Among 16 crystals that contain zinc, one with a longitudinal speed of sound of 3.3 km/s (within 0.1 km/s) is sought. Candidates are calculated one after the other with SevenNet-0 in SevenNet. The following table lists the mean atomic mass of the candidates, which is known beforehand.

\begin{tabular}{lrr}
\hline
candidate & structure & mean atomic mass (u) \\
\hline
ZnNiAg & P-62m & 77.3 \\
MgZnSiGeO6 & R3 & 28.6 \\
MgZnIn4N4F4 & F-43m & 48.6 \\
ZnCd4Te4Se & R3m & 110.4 \\
Na2ZnSnO4 & C2/m & 36.8 \\
Zn2SnF6 & P-62m & 40.4 \\
CaZn2O3 & P3m1 & 36.5 \\
Mg3Zn2CdO6 & Cm & 34.3 \\
MgZn2CdTe4 & Cm & 97.2 \\
MgZn3CdO5 & Cm & 41.3 \\
Mg3Zn2CdS6 & Pm & 42.4 \\
CaZn2CdO4 & Pm & 43.4 \\
Zr3Hf2NbZn6 & Cmm2 & 93.0 \\
HfZnO3 & R3c & 58.4 \\
Mg3ZnS4 & Pm-3m & 33.3 \\
ZnNiTe2 & R3m & 94.8 \\
\hline
\end{tabular}

Since earlier results for crystals that contain zinc show that a lower longitudinal speed of sound is mostly found together with a higher mean atomic mass, the candidates were chosen accordingly. Starting with CaZn2CdO4, a value of 4.7 km/s is found. As the result is above the target, ZnNiAg was chosen next for its higher mean atomic mass (77.3 u). This gives 3.9 km/s. A linear estimate from the last two results places the target near a mean atomic mass of 102.7 u. The closest remaining candidate is MgZn2CdTe4, at 97.2 u, which gives 3.3 km/s. The search therefore stops here, since this is the crystal that was sought.